Calculations with PBEsol in the unnamed code determine the pressure at which the basal-plane product of resistivity and mean free path of ZrB2 (P6/mmm) comes to 21.598 ×10⁻¹⁶ Ω m², within 0.040 ×10⁻¹⁶ Ω m². Runs are available only at 0, 2.5, 5 and 10 GPa.

At 0 GPa, the first result is 22.037 ×10⁻¹⁶ Ω m².

The starting setting lay at the limit of the range, and its value exceeded the target. All remaining candidates lay on one side of it. 5 GPa was tried next and gave 21.606 ×10⁻¹⁶ Ω m². This is within the tolerance. The search ends after two runs.